**Finding the biaxial strain in the (0001) plane at which Ba2BiSbO6 (R-3) reaches a chosen strain normal to the plane**

The aim here is to find the biaxial strain in the (0001) plane at which the strain normal to the plane of Ba2BiSbO6 (R-3) reaches 0.799 %, within 0.100 %. This is done with calculations using PBEsol in VASP. It should be kept in mind that runs are possible only at -1, -0.5, +0.5 and +1 %.

Starting at -0.5 %, the calculated value is 0.506 %.

Because a crystal that is stretched in a plane usually gets thinner across it, and the value at this point is too low, it makes sense to move to -1 %. This run gave 1.048 %. Between -1 % and -0.5 % there are no further settings to try, and the target of 0.799 % lies between their results without either being within the tolerance. The closest result is 1.048 %, obtained with -1 %. A straight line between the two points crosses the target at about -0.77 %.